At which biaxial strain in the (10-10) plane does InGaZnO4 (R3m) attain a strain normal to the plane of -0.5 % (tolerance 0.1 %)? This is addressed with PBEsol calculations performed in Quantum ESPRESSO 7.5. Calculations are available only at the following settings: -1, -0.5, +0.5 and +1 %.

Starting at +1 %, the calculation returns -1.1 %.
The result so far is too low. Given that a crystal that is stretched in a plane usually gets thinner across it, -0.5 % is chosen next and yields 0.5 %.
A straight line through the last two runs reaches the target at about +0.44 %. The nearest available setting, +0.5 %, gives -0.5 %.
This agrees with the target within the tolerance. The search ends after three runs.